Calculations with PBE, run in VASP, were set up to find the share of Ag replaced by Al at which the volume per atom of Ag (fcc) reached 16.54 Å³, give or take 0.07 Å³. Only a fixed set of settings was available for the simulations: 0, 25, 50, 75 and 100 %.

The search began at 50 %, which gave 17.01 Å³. Too high, and with only one point the direction was unknown. A second run at 0 % gave 17.84 Å³. Drawing a straight line through the two latest results suggested about 78 %. The nearest setting, 75 %, gave 16.95 Å³. The result moved toward the target without reaching it, so the search continued to 100 %, which gave 16.54 Å³. This settled it: 100 % gave 16.54 Å³, meeting the target of 16.54 Å³ after four runs.